## Search among films that contain niobium for a target density of states near the Fermi level

This entry searches 11 films that contain niobium for a density of states near the Fermi level of 0.76 states/eV per atom within 0.02 states/eV per atom. Each candidate is calculated in turn with PBEsol in GPAW. The table lists the mean nearest-neighbour distance of every candidate, taken from earlier calculations.

| candidate | crystal structure | film | mean nearest-neighbour distance (Å) |
|---|---|---|---|
| NbInSi2(11-20) | R3m | 6.9 Å | 2.548 |
| NbAsP(100) | C2/m | 4.0 Å | 2.340 |
| NbS2(110) | rutile | 8.5 Å | 2.355 |
| Ta2NbN3(10-10) | P-62m | 18.0 Å | 2.054 |
| Ta2Nb3WC6(100) | C2/m | 9.4 Å | 2.144 |
| NbReGe4(100) | C2/m | 8.3 Å | 2.653 |
| ZrNbC2(10-10) | R-3m | 3.7 Å | 2.117 |
| TaNb(010) | Cmmm | 4.6 Å | 2.674 |
| NbW3(010) | Cmmm | 9.0 Å | 2.694 |
| TiNbSi2Ge2(100) | C2 | 8.5 Å | 2.550 |
| NbAl3(100) | I4/mmm | 7.6 Å | 2.687 |

Among films that contain niobium, a larger mean nearest-neighbour distance has mostly gone with a higher density of states near the Fermi level in earlier results. The choice of the next candidate relies on this, within films that contain niobium only.

The first candidate is ZrNbC2(10-10), with a density of states near the Fermi level of 0.32 states/eV per atom.

The result falls short of the target. Next is TiNbSi2Ge2(100), whose mean nearest-neighbour distance is larger at 2.550 Å, and it gives 0.58 states/eV per atom.

The next candidate, NbW3(010), has a larger mean nearest-neighbour distance of 2.694 Å and gives 0.76 states/eV per atom.

The search stops here, since this crystal meets the target. Total: three runs.